## Setting the mean nearest-neighbour distance of InAsS4 (single layer) by variation of biaxial strain in its plane

Target for this series: a mean nearest-neighbour distance of 2.469 Å for InAsS4 (single layer), within 0.001 Å, by adjusting the biaxial strain in its plane. Calculations are done with PBE in GPAW. It should be recorded that runs were possible at 0, +1, +2 and +4 % and at no other settings.

At +1 %, the result was 2.463 Å.

Given that stretching a crystal usually moves its atoms apart, a value that is too low indicates on which side the next setting should lie. Accordingly, +4 % was chosen and gave 2.482 Å.

A straight line through the last two runs reaches the target at about +1.9 %. The nearest available setting, +2 %, gave 2.469 Å.

The target is thus met within the tolerance, and the search concludes.